The search covers 10 crystals of space group R3m. Goal: a minimum direct gap of 3.2 eV, within 0.1 eV. Each candidate is run separately with LDA in Quantum ESPRESSO 7.5.

Below, the formation energy of each candidate, taken from earlier calculations.

```
candidate  formation energy (eV/atom)
VBiC2                           0.981
Al2O3                          −3.316
MgZn4CdS6                      −0.940
NbBiC2                          0.845
Al4AsP3                        −0.564
TaBiC2                          0.768
Cd5Te4S                        −0.378
CdPbTe2                        −0.176
Si3SnO8                        −2.633
Al3GaAsP3                      −0.512
```

Among crystals of space group R3m, those with a higher formation energy mostly have a smaller minimum direct gap, according to earlier results. The choice follows that.

1. A first run on MgZn4CdS6 returns a minimum direct gap of 1.6 eV.
2. Too low. A crystal with a lower formation energy comes next: Si3SnO8, at −2.633 eV/atom. It gives 3.2 eV.

That matches 3.2 eV within the tolerance, so this is the crystal.